Tuning the mean nearest-neighbour distance of YbGdAl2O6 (P-3m1) by pressure

This search concerns YbGdAl2O6 (P-3m1): which pressure gives a mean nearest-neighbour distance of 1.9213 Å, within 0.0010 Å? Each run is a PBEsol calculation in VASP 6.6.1. The settings available for the runs are 0, 2.5, 5 and 10 GPa, and no others.

Run one is at 0 GPa. It gives 1.9290 Å.

So far the result is too high. We know that pressure usually brings the atoms closer together, so the next run uses 2.5 GPa. It gives 1.9213 Å. This is within the tolerance, so the search ends here.